Using PBEsol in Quantum ESPRESSO 7.5, we searched for the pressure at which FeSbO2F2 (C2/c) has a band gap of 0.45 eV, within 0.01 eV. Only 0, 2, 4, 6 and 8 GPa are available as settings for the runs.

The first run, at 4 GPa, gives 0.51 eV. Since the result is too high, we tried 0 GPa to see the trend. It gives 0.66 eV.

The linear estimate is 5.6 GPa. The nearest setting we can use is 6 GPa. It gives 0.45 eV. This lies within the tolerance, which ends the search after three runs.